### Setting the volume per atom of ScAl2BiO6 (R3) through the biaxial strain in the (0001) plane

Calculations with PBE in VASP are used to find the biaxial strain in the (0001) plane that brings the volume per atom of ScAl2BiO6 (R3) to 10.72 Å³, within 0.02 Å³. Calculations are available only at the following settings: 0, +1, +2 and +3 %.

At +3 %, the first run yields 11.20 Å³. Because stretching a crystal usually gives it more volume and the value so far is too high, +1 % is the setting to try next. It gives 10.88 Å³. Drawing a straight line through the last two results puts the target near 0.0 %. At 0 %, the nearest setting, the value is 10.73 Å³. With this value inside the tolerance, the search is complete after three runs.